The goal is to find the pressure at which the volume per atom of CsLaTi2S6 (P-6m2) comes to 19.8 Å³, give or take 0.1 Å³. The tool for this is PBEsol, run in GPAW 26.7.0. The calculations could be run only at 0, 1.5, 3 and 4.5 GPa.

The search begins at 0 GPa, which gives 21.2 Å³. So far the value is too high. Physics tells us that pressure lowers the volume per atom. That points the search toward 1.5 GPa. The run there gives 20.7 Å³. A linear estimate from the last two runs puts the target near 4.2 GPa. We run at 4.5 GPa, the nearest setting. The result is 19.8 Å³. This result is close enough to the target of 19.8 Å³. The search is over after three runs.

For reference, the following table collects each run from the text in its original order.

```
pressure (GPa)  volume per atom (Å³)
0                               21.2
1.5                             20.7
4.5                             19.8
```